In this exercise, the band gap of 11 crystals of space group Cc that contain arsenic is calculated candidate by candidate with PBEsol in GPAW 26.7.0, until one is found at 0.915 eV within 0.050 eV. For each candidate, the volume per atom has already been calculated. The table gives these values.

| candidate | volume per atom (Å³) |
|---|---|
| Al3As2P | 22.108 |
| BaAsBr | 33.210 |
| Ga3SbAs2 | 24.719 |
| Ga3AlAs4 | 23.004 |
| Al3AsP2 | 21.296 |
| Mg2In4SbAs | 24.363 |
| AlGaInAs3 | 24.531 |
| GaAgAsBr | 25.896 |
| LiAsSe2 | 20.688 |
| Al2AsP | 21.698 |
| ZnSnAsP | 23.581 |

Earlier results for crystals of space group Cc that contain arsenic show that those with a larger volume per atom mostly have a smaller band gap. This guides the choice of the next candidate. We begin with Al3AsP2, for which the calculation gives 1.378 eV. This is too high, so a crystal with a larger volume per atom is taken next: Mg2In4SbAs, with a volume per atom of 24.363 Å³. It gives 0.000 eV. A straight line through the last two results puts the target at a volume per atom of about 22.326 Å³. Of the remaining candidates, Al3As2P comes nearest (22.108 Å³), and it gives 1.342 eV. From a linear estimate based on the last two results, the target should lie at a volume per atom of about 22.826 Å³. The nearest candidate left is Ga3AlAs4 (23.004 Å³), which gives 0.695 eV. Let us summarize the search. Following its rule and the results gathered, one expects the desired crystal to have a volume per atom no lower than 22.108 Å³ and no higher than 23.004 Å³. Inspection of the remaining candidates shows that none has a volume per atom in this interval, so the search yields no crystal. For comparison, Ga3AlAs4 gave the closest value, 0.695 eV, over the four runs carried out.